Looking through crystals of three elements for the target minimum direct gap

Task: among 10 crystals of three elements, locate one whose minimum direct gap lies within 0.2 eV of 3.8 eV. Each candidate gets its own HSE06@PBE calculation in GPAW 26.7.0. We take structures that were relaxed beforehand with PBEsol, not with the method of these calculations.

For guidance we list the known mean atomic mass of each candidate:

| candidate | structure | mean atomic mass (u) |
|---|---|---|
| Ca3BiN | Pm-3m | 68.6 |
| MgHg2S3 | I-4m2 | 86.9 |
| Al2SbP | P3m1 | 51.7 |
| LiAlTe2 | I-42d | 72.3 |
| Cd2TeSe | Pmc2_1 | 107.8 |
| AlHO2 | Pmn2_1 | 15.0 |
| Ge2OF5 | C2/m | 32.0 |
| ZnPdP4 | Pc | 49.3 |
| SnSiO4 | I4_1/a | 35.1 |
| PtPb4O6 | R-3c | 101.8 |

The choice follows a trend from earlier results: in crystals of three elements, the mean atomic mass and minimum direct gap mostly move in opposite directions, so a higher mean atomic mass points to a smaller minimum direct gap. First candidate: Ge2OF5. Its minimum direct gap comes out at 5.4 eV. The result lies above the target. Next is Al2SbP, whose mean atomic mass is higher (51.7 u), and it yields 0.9 eV. We fit a straight line to the last two results and find a mean atomic mass of about 39.0 u. Among the rest, SnSiO4 (35.1 u) is nearest. It gives 3.9 eV. This is the crystal we want, and the search ends.